Target: a Debye temperature of 451 K ± 20 K. Candidates: 13 crystals of four elements. Method: SevenNet-l3i5, SevenNet 0.13.0, one candidate per run. Values of volume per atom from earlier calculations are given for all candidates in the table below.

| candidate | volume per atom (Å³) |
|---|---|
| Ca6SiSnO2 (P4/mmm) | 21.9 |
| YScAlN3 (P3m1) | 11.6 |
| NaAgBi2O6 (R3) | 15.2 |
| MgZnCdO3 (Cm) | 13.7 |
| ZrTiSi3Ge (C2) | 15.8 |
| Y3Sc2AlN6 (P2/m) | 12.7 |
| TaVSiC (R3m) | 12.6 |
| HfMoCN (P3m1) | 11.3 |
| In6Sb3AsP2 (Pmm2) | 31.9 |
| Ba2TiPbO6 (P4/mmm) | 14.8 |
| Al4CSN2 (I-42m) | 12.7 |
| K2NbSbO6 (Amm2) | 13.3 |
| NbRuPb2O6 (P4/mmm) | 13.4 |

Earlier work on crystals of four elements shows that a larger volume per atom is mostly found together with a lower Debye temperature, and this is used to direct the search.

The search starts with K2NbSbO6, which gives 600 K. Since the value lies above the target, ZrTiSi3Ge is chosen for its larger volume per atom of 15.8 Å³. Its result is 459 K. The value 459 K for ZrTiSi3Ge satisfies the target of 451 K, which ends the search after two runs.